I looked for a crystal with an elastic constant C11 of 102.71 GPa, within 10.00 GPa, among 13 crystals that contain magnesium, working through them one at a time with MACE-MPA-0 in MACE 0.3.16. Each candidate's formation energy was already available from earlier calculations, and the table below lists them.

```
candidate                  formation energy (eV/atom)
Mg2Mn4SeS5 (P3m1)                              -0.809
Mg5ZnO6 (P4/mmm)                               -2.601
Mg3HgTe2S2 (P3m1)                              -0.878
MgPt6PbO8 (Pm-3)                               -0.838
Li2MgC2O6 (R-3)                                -2.110
Mg2AgPt (P4/mmm)                               -0.568
Mg3Te2Se (P3m1)                                -1.001
Mg2PbS3 (P-3m1)                                -1.079
SrMgTe2 (P4/mmm)                               -1.187
MgO (zinc blende)                              -2.736
Mg4SnO5 (R-3m)                                 -2.391
MgTiO3 (cubic perovskite)                      -2.648
Mg3Zn2CdSe6 (P31m)                             -0.974
```

Since earlier results for crystals that contain magnesium show that a higher formation energy mostly comes with a lower elastic constant C11, I let this guide the choice.

1. My first choice was Mg2Mn4SeS5, and its elastic constant C11 turned out to be 69.82 GPa.
2. Being too low, the result pointed to a crystal with a lower formation energy. That was Mg2PbS3, at -1.079 eV/atom, with a result of 106.87 GPa.

That makes this crystal the one being looked for, and the search stops here.